We sought, among 11 crystals of three elements, a crystal with a mean nearest-neighbour distance of 2.7150 Å to within 0.0400 Å. Candidates were calculated one after another with MACE-MPA-0+D3(BJ) using MACE.

Below, each candidate is listed together with its known mean atomic mass.

| candidate | structure | mean atomic mass (u) |
|---|---|---|
| BiSbTe3 | P2/m | 142.71 |
| CaZrO3 | Cmcm | 35.86 |
| SnSiO4 | C222_1 | 35.13 |
| Ca3SiS | Imma | 36.08 |
| ZrSiO4 | Pmmm | 30.55 |
| Hf5SeS9 | P3m1 | 84.00 |
| Li2GeO3 | Cmc2_1 | 22.42 |
| AlInS3 | R32 | 47.60 |
| Al2InAs3 | C222 | 65.59 |
| MgZn3O4 | Pm | 35.56 |
| Cd2TeSe | Cm | 107.85 |

The choice of candidates was guided by earlier results for crystals of three elements, in which a higher mean atomic mass mostly goes with a larger mean nearest-neighbour distance.

The search started with AlInS3, whose mean nearest-neighbour distance comes out as 2.4409 Å.

To raise the result, we selected a crystal with a higher mean atomic mass: Al2InAs3, at 65.59 u. Its calculation yields 2.4875 Å.

The value lies below the target. The next candidate, Hf5SeS9, has a higher mean atomic mass of 84.00 u and gives 2.5436 Å.

Linear estimation from the two most recent results points to a mean atomic mass of about 140.25 u. Among the remaining crystals, BiSbTe3, with 142.71 u, is closest and gave 3.0559 Å.

Fitting a straight line to the last two points, the target corresponds to a mean atomic mass near 103.64 u. Cd2TeSe, at 107.85 u, is the nearest candidate left and yields 2.7080 Å.

This agrees with the target of 2.7150 Å within the tolerance, so this crystal is the one sought, identified after five runs.